Here's the question: at which share of Cs replaced by Rb does the mean nearest-neighbour distance of CsH (rock salt) reach 3.164 Å, to within 0.009 Å? We answer it with PBE+D4 calculations in CP2K 2026.2. Before guessing, remember that the setting can only be 0, 25, 50, 75 and 100 %, because those are the runs we are able to do.

Starting with 25 %, the result is 3.123 Å. That's too low, and from one run we can't tell which way to move, so the next run is at 0 %. It gives 3.158 Å. Here the result is inside the tolerance, and the search is done after two runs.